How the strain along [001] under uniaxial stress sets the mean nearest-neighbour distance of WMoB8 (C2/m)

We look for the strain along [001] under uniaxial stress that brings the mean nearest-neighbour distance of WMoB8 (C2/m) to 1.886 Å, with a tolerance of 0.001 Å. The calculations use PET-MAD-S 1.6 as implemented in UPET. The calculations are limited to a fixed set of settings, namely -1.2, 0, +1.2 and +2.4 %.

The first run, at 0 %, gives 1.872 Å.

So far the value is too low. Since stretching a crystal usually moves its atoms apart, the next run moves to the side that this points to, with +1.2 %, and gives 1.880 Å.

From a linear estimate based on the last two runs, the target lies at about +2.1 %. Running at +2.4 %, the nearest available setting, yields 1.887 Å.

With the result inside the tolerance around the target of 1.886 Å, the search is complete.